Finding the strain along [001] under uniaxial stress that gives Sr2CaTi2O7 (I4mm) a chosen volume per atom

Using rigid-ion Morse in LAMMPS, we search for the strain along [001] under uniaxial stress at which the volume per atom of Sr2CaTi2O7 (I4mm) equals 12.773 Å³, give or take 0.005 Å³. Calculations are available only at -0.75, 0, +0.75 and +1.5 %, so the answer has to be one of these settings.

Starting at 0 %, we find 12.737 Å³. Because stretching a crystal usually gives it more volume and the current value is too low, the search moves to +1.5 %. The result there is 12.806 Å³.

Fitting a straight line to the last two runs puts the target at about +0.78 %. We take +0.75 %, as close as we can get, and find 12.771 Å³. The result is therefore acceptable and no further runs are needed.